### Step by step: matching a target band gap among crystals that contain potassium

Our goal is a crystal with a band gap of 1.683 eV, within 0.200 eV, chosen from 10 crystals that contain potassium. The calculations use mBJ in VASP, and we run them for one candidate at a time. The crystal structures used here were relaxed beforehand with a different method, PBEsol. We already know the mean atomic mass of every candidate. It is shown in the table below.

| candidate | structure | mean atomic mass (u) |
|---|---|---|
| KAgO | I4/mmm | 54 |
| RbK3Hg2O4 | Amm2 | 67 |
| K2MnF4 | I4/mmm | 30 |
| K2ZnCdF6 | P4/mmm | 37 |
| KLiTaNbO6 | R3 | 42 |
| KCdSb | P4/nmm | 91 |
| Rb3KHg2O4 | Amm2 | 76 |
| KNaTaNbO6 | R3m | 43 |
| CsKMg2F6 | Fm-3m | 33 |
| KNbO3 | R3m | 36 |

Among crystals that contain potassium, a higher mean atomic mass mostly goes together with a smaller band gap, as earlier results show. This gives us a useful hint for choosing the next candidate.

First we take CsKMg2F6, for which the band gap is 10.141 eV.

To bring the value down, a crystal with a higher mean atomic mass is needed. Rb3KHg2O4, with a mean atomic mass of 76 u, gives 3.688 eV.

From a straight line through the two most recent results, we aim for a mean atomic mass of about 89 u. The nearest candidate left is KCdSb, at 91 u, and the calculation gives 0.430 eV.

The search has now run its course without finding the crystal it was looking for. Based on the results and the rule we followed, the mean atomic mass of that crystal should lie between 76 u and 91 u. The remaining candidates all lie outside this range. For reference, the closest result was that of KCdSb, at 0.430 eV.